**Tuning the surface energy of InN (zinc blende) by thickness of a film with (110) faces**

Goal: find the thickness of a film with (110) faces at which the surface energy of InN (zinc blende) reaches 1.273 J/m², within 0.001 J/m². Calculated with PBE in SIESTA. The available settings are 3.5, 7.1, 10.6 and 14.1 Å. Nothing in between can be run.

At 14.1 Å the value is 1.275 J/m². Too high at the first run, which sat at the edge of the settings. So we can only go one way. The next run uses 7.1 Å. Result: 1.258 J/m². Between 7.1 Å and 14.1 Å, then. Ran 10.6 Å. Result: 1.273 J/m². This meets the target of 1.273 J/m². Done after three runs.

Table of runs, in order:

| thickness (Å) | surface energy (J/m²) |
|---|---|
| 14.1 | 1.275 |
| 7.1 | 1.258 |
| 10.6 | 1.273 |